## Candidates for a target shear modulus among crystals of space group C2/m

Sought: a crystal, out of 12 crystals of space group C2/m, whose shear modulus is within 4 GPa of 30 GPa. Method: PET-OMAD-S. Program: UPET. One candidate per run. For each candidate, the mean nearest-neighbour distance from earlier calculations is as follows.

```
candidate   mean nearest-neighbour distance (Å)
TaAs2                                      2.60
Cu6Pt                                      2.50
BaGe2Pb                                    2.98
Sc2AlGaN4                                  2.12
Na2LiY3S6                                  2.74
Hf4ZnGa6Ag                                 2.71
Nb3CN2                                     2.17
Y2Ge2O7                                    1.84
Ta2Nb3VC6                                  2.16
MgTa2O6                                    1.89
YInN2                                      2.35
Ge4Te2SeS                                  2.78
```

Among crystals of space group C2/m, a larger mean nearest-neighbour distance mostly goes with a lower shear modulus, according to earlier results. The choice of the next candidate follows this trend.

1. Starting with Cu6Pt gives 49 GPa.
2. Since the result exceeds the target, the search turns to Hf4ZnGa6Ag, whose mean nearest-neighbour distance is larger, at 2.71 Å. Its result is 71 GPa.
3. The rule fails for Hf4ZnGa6Ag, whose result is further from the target. The mean nearest-neighbour distance is not all that counts. Since the result exceeds the target, the search turns to BaGe2Pb, whose mean nearest-neighbour distance is larger, at 2.98 Å. Its result is 16 GPa.
4. A straight line through the previous two results gives a mean nearest-neighbour distance of about 2.91 Å for the target. Next is Ge4Te2SeS (2.78 Å), the nearest remaining, with 32 GPa.

This meets the target within the tolerance, and the search among the crystals ends here.